## Selection of a crystal by minimum direct gap from films that contain silicon

Target: a minimum direct gap of 0.8 eV, within 0.1 eV. Candidates: 12 films that contain silicon. Method: PBEsol in the unnamed code, one candidate per run. The table lists the mean nearest-neighbour distance of every candidate, taken from earlier calculations.

```
candidate       crystal structure    film  mean nearest-neighbour distance (Å)
TaSi3C4(11-20)               P3m1   6.3 Å                               1.8452
SiGeO4(110)                C222_1   5.0 Å                               1.6598
Sr2HfSiO6(110)              Fm-3m   8.2 Å                               1.9501
TaSiC2(11-20)                P3m1   6.4 Å                               1.8970
Zn2SiO4(010)                 Pbam   9.4 Å                               1.8290
LaTaSi2O8(100)              I-4m2   3.4 Å                               1.7252
Si2N2O(010)                Cmc2_1   8.3 Å                               1.6476
LaSi(010)                    Pnma   4.0 Å                               2.6743
SiGe2C(11-20)                P3m1   7.0 Å                               2.0799
MgSiN2(11-20)                P3m1   7.7 Å                               1.7696
Si3Ge4C(11-20)                R3m   3.7 Å                               2.1692
SiO2(110)                  C222_1  13.0 Å                               1.5881
```

The choice of the next candidate follows a trend from earlier results for films that contain silicon: where the mean nearest-neighbour distance is larger, the minimum direct gap is mostly smaller. The first candidate is LaTaSi2O8(100). Its minimum direct gap comes out as 1.9 eV. Above target, so the next candidate is Sr2HfSiO6(110), with a larger mean nearest-neighbour distance of 1.9501 Å. It gives 1.3 eV. By a linear estimate, the target corresponds to a mean nearest-neighbour distance of about 2.1375 Å. Among the remaining crystals, Si3Ge4C(11-20) at 2.1692 Å is closest. It gives 0.8 eV. With this result inside the tolerance, the crystal is identified and the search is complete after three runs.